Here the task is to find the biaxial strain in the (010) plane that brings the minimum direct gap of CaMgMo2N6 (Cm) to 0.246 eV, with a tolerance of 0.008 eV. The runs are done with vdW-DF in SIESTA 5.4.2. The crystal structures had been relaxed beforehand with a different method, r2SCAN. Runs are possible at -2, -1, 0, +1 and +2 %, and at no other settings.

At −1 % I obtain 0.284 eV. The value is too high. With only one run I cannot yet tell in which direction to move, so I make a second run at 0 %, which gives 0.323 eV.

If the value changed linearly, the target would be reached at about −2.0 %. The closest available setting is −2 %. It gives 0.242 eV. That meets the target 0.246 eV within the tolerance, and I stop.

For reference, here are all of these runs in the order I carried them out.

```
strain (%),minimum direct gap (eV)
-1,0.284
0,0.323
-2,0.242
```